The pressure at which the density of Mg2TiSiO6 (R3) equals 3.803 g/cm³ within 0.009 g/cm³ is sought. Calculations are carried out with MACE-MPA-0 in MACE. The available settings are limited to 0, 3, 6 and 9 GPa, and no runs are possible at other values.

The search is started at 6 GPa, where 3.867 g/cm³ is found. The next setting is 0 GPa, since the value so far is too high and pressure raises the density. The run with 0 GPa returns 3.740 g/cm³. From a linear estimate based on the last two results, the target is expected near 3.0 GPa. The closest setting that can be used is 3 GPa, where 3.805 g/cm³ is obtained. With this result inside the tolerance, the search is complete after three runs.